I looked for the biaxial strain in the (10-10) plane at which the mean nearest-neighbour distance of Al3InP4 (R3m) reaches 2.433 Å, within 0.001 Å, by calculating it with GFN1-xTB in tblite. Only -0.75, 0, +0.75 and +1.5 % can be used as settings.

The first run, at +0.75 %, gives 2.425 Å.

I found the value to be too low. As stretching a crystal usually moves its atoms apart, the next setting to try was +1.5 %, and it gave 2.433 Å. The value is within the tolerance, so the search was complete after two runs.